We ask which of 10 films with (11-20) faces has a surface energy of 0.792 J/m², within 0.010 J/m². The surface energy is calculated with Stillinger-Weber in LAMMPS, one candidate at a time. For each candidate, the table below lists the mean nearest-neighbour distance obtained in earlier calculations.

```
candidate           crystal structure    film  mean nearest-neighbour distance (Å)
HgCdTe2(11-20)                    R3m   9.4 Å                                 2.80
Zn2CdSeS2(11-20)                 P3m1   7.9 Å                                 2.40
Zn2Cd3Te3S2(11-20)                R3m   8.5 Å                                 2.56
Zn2Cd2Te3Se(11-20)                R3m  11.1 Å                                 2.64
Cd2SeS(11-20)                    P3m1   8.6 Å                                 2.55
CdTe(11-20)                  wurtzite   7.0 Å                                 2.82
Cd4Te2SeS(11-20)                  R3m  11.0 Å                                 2.65
Zn5TeSe2S2(11-20)                 R3m   8.1 Å                                 2.41
CdHgS2(11-20)                     R3m  10.5 Å                                 2.53
Cd2TeS(11-20)                     R3m   8.9 Å                                 2.60
```

The choice of candidates is guided by earlier results for films with (11-20) faces, in which a larger mean nearest-neighbour distance usually came with a lower surface energy.

For Cd4Te2SeS(11-20), the first candidate, the calculated surface energy is 0.636 J/m².

That falls short of the target, which points to a smaller mean nearest-neighbour distance. The next candidate is CdHgS2(11-20) (2.53 Å), and it yields 0.789 J/m².

That crystal meets the target within the tolerance, so the search concludes here, having taken two runs.